For Pt2SnSe6 (P-3m1), the strain along [0001] under uniaxial stress yielding a volume per atom of 22.11 Å³ to within 0.02 Å³ is sought. PBE+D3(BJ) calculations with VASP 6.6.1 are used for this purpose. No settings other than 0, +1, +2 and +3 % were available for the calculations.

The first run, at 0 %, gives 21.64 Å³. +1 % was tried next, because the value so far was too low and stretching a crystal usually gives it more volume. It gave 21.79 Å³.

Linear estimation based on the last two runs gives a setting of about +3.1 %. The run at +3 %, the closest available, results in 22.10 Å³. With this value, the target of 22.11 Å³ is reached within the tolerance after three runs, and the search was stopped.